For VZn3 (Cu3Au type), the pressure is varied until the Fermi velocity reaches 3.77 ×10⁵ m/s, within 0.01 ×10⁵ m/s. Each value comes from PBEsol in VASP. Runs are restricted to 0, 2, 4 and 8 GPa, and no other settings can be requested.

At 0 GPa, the calculation gives 3.71 ×10⁵ m/s. Since the first run already sat at the end of the range and fell short of the target, only settings on one side are left. Next is 2 GPa: 3.76 ×10⁵ m/s. This is within the tolerance, so the search ends.